The target here is a band gap of 1.18 eV for CsAu (CsCl type), accepted within 0.01 eV. Runs at different values of the pressure are calculated with r2SCAN in VASP until one meets it. Runs are available only at the following settings: 0, 1, 2 and 4 GPa.

The first run, at 0 GPa, gives 1.31 eV.

With the first run at the edge of the available settings already too high, the search can only continue in one direction. It proceeds to 2 GPa, where the result is 1.16 eV.

The runs at 0 GPa and 2 GPa bracket the target. A run at 1 GPa, which lies between them, gives 1.22 eV.

Since 1 GPa and 2 GPa are neighbours among the available settings and their results bracket 1.18 eV without either being within the tolerance, no setting satisfies the search. The best available is 2 GPa, at 1.16 eV. Linear interpolation gives about 1.7 GPa for the target.